**Finding the pressure that gives LiCoSeO (R3m) its target band gap**

We want the pressure at which the band gap of LiCoSeO (R3m) comes to 1.310 eV, give or take 0.009 eV. Calculations with PBE+U in Quantum ESPRESSO should tell us. The crystal structures had been relaxed beforehand with PBEsol. We can run the calculations at 0, 1.5, 3, 4.5 and 6 GPa and at no other settings.

Our first run is at 0 GPa. It comes out at 1.416 eV. Run one was already at the end of the range, and the value was too high. That leaves one direction to go, so the next run used 3 GPa. Result: 1.308 eV.

The search ends here, since this is within the tolerance. Total: two runs. For the record, an interpolation between runs puts exactly 1.310 eV at about 2.94 GPa.